For CdS (zinc blende), the share of Cd replaced by Mg giving a density of 4.2 g/cm³ within 0.1 g/cm³ is searched for, using SCAN as implemented in GPAW. The settings considered here are restricted to 0, 25, 50, 75 and 100 %.

At 75 %, a value of 2.8 g/cm³ is obtained.

As the value lies below the target and one run alone does not indicate the trend, 50 % is tried next, giving 3.5 g/cm³.

A linear estimate from the last two runs places the target near 25 %. The closest setting available is 25 %, and it yields 4.2 g/cm³.

This lies within the tolerance, and the search was concluded after three runs.